The task is to find the share of S replaced by Se at which PtS (rock salt) has a density of 11.50 g/cm³, within 0.03 g/cm³. Calculations with BEEF-vdW, run in VASP, provide the answer. The available runs cover 0, 25, 50, 75 and 100 % and nothing in between.

The search opens at 75 %, where the result is 11.84 g/cm³.

That is too high, and a single run does not show which way to go, so a second run follows at 50 %. It gives 11.70 g/cm³.

Treating the change between the last two runs as linear, we expect the target near 14 %. The run at 25 %, the nearest available, gives 11.59 g/cm³.

Drawing a straight line through the last two points puts the target near 5 %. The closest setting we can use is 0 %, and it yields 11.49 g/cm³.

This lies close enough to the target to end the search.

For reference, the runs appear below in the sequence in which they were made.

```
share replaced (%),density (g/cm³)
75,11.84
50,11.70
25,11.59
0,11.49
```